Picking a crystal from the films with (10-10) faces that contain silicon by its electron affinity

I want to find which of 8 films with (10-10) faces that contain silicon has an electron affinity of 3.80 eV, within 0.09 eV. I calculate the electron affinity for one candidate at a time with PBEsol in Quantum ESPRESSO. Here is the band gap of each candidate, as known from earlier work:

```
candidate,crystal structure,film,band gap (eV)
ZrSiC2(10-10),P6_3mc,8.5 Å,0.223
SiC(10-10),P6_3mc,"5.3 Å, H-capped",3.046
Si(10-10),P6_3/mmc,"9.9 Å, H-capped",0.698
LiYSi(10-10),P-62m,6.0 Å,0.304
SiO2(10-10),R32,4.6 Å,3.668
SiGe(10-10),wurtzite,"13.5 Å, H-capped",0.609
NbSiC2(10-10),P6_3mc,5.5 Å,0.157
TaSiC2(10-10),P6_3mc,5.5 Å,0.174
```

Among films with (10-10) faces that contain silicon, a larger band gap has mostly gone with a smaller electron affinity in earlier results, so I let that guide the choice. Starting with NbSiC2(10-10), I get an electron affinity of 4.98 eV. The result is above the target, so I picked Si(10-10), with a larger band gap of 0.698 eV. Result: 3.83 eV. Close enough to 3.80 eV. This is the one.